The aim is to find, among 11 crystals that contain indium, one with a band gap of 0.508 eV to within 0.030 eV. Each candidate is calculated in turn with PBE in PySCF 2.15.1. All crystals entered the calculations in structures previously relaxed with PBEsol.

The known mean atomic mass of all candidates is listed in the following table.

```json
[
  {"candidate": "YInN2", "structure": "P-4m2", "mean atomic mass (u)": 57.94},
  {"candidate": "GaIn2SbN2", "structure": "P3m1", "mean atomic mass (u)": 74.86},
  {"candidate": "InTe", "structure": "I4/mcm", "mean atomic mass (u)": 121.21},
  {"candidate": "YInMoGeS8", "structure": "I-4m2", "mean atomic mass (u)": 52.40},
  {"candidate": "In4AsP3", "structure": "Amm2", "mean atomic mass (u)": 78.39},
  {"candidate": "AlGa3In2N6", "structure": "P3m1", "mean atomic mass (u)": 45.82},
  {"candidate": "InBi", "structure": "P4/nmm", "mean atomic mass (u)": 161.90},
  {"candidate": "YGa2InN4", "structure": "P3m1", "mean atomic mass (u)": 49.90},
  {"candidate": "YInH6O6", "structure": "P-6", "mean atomic mass (u)": 21.84},
  {"candidate": "GaInSbAs", "structure": "Pmm2", "mean atomic mass (u)": 95.31},
  {"candidate": "GaIn2P3", "structure": "P3m1", "mean atomic mass (u)": 65.38}
]
```

Candidates are chosen using a trend seen in earlier results for crystals that contain indium. Those with a higher mean atomic mass mostly show a smaller band gap.

The calculation for GaIn2SbN2, the first candidate, yields a band gap of 0.000 eV.

To raise the value, the next candidate has a lower mean atomic mass. This is YInMoGeS8 at 52.40 u, giving 0.000 eV.

The value is short of the target, so we pick YInH6O6, whose mean atomic mass is lower at 21.84 u. The calculation gives 3.108 eV.

The straight line through the last two results reaches the target at a mean atomic mass of about 47.40 u. Next is AlGa3In2N6, whose mean atomic mass of 45.82 u is nearest, and the result is 0.493 eV.

That meets the target of 0.508 eV within the tolerance. The search ends here, after four runs.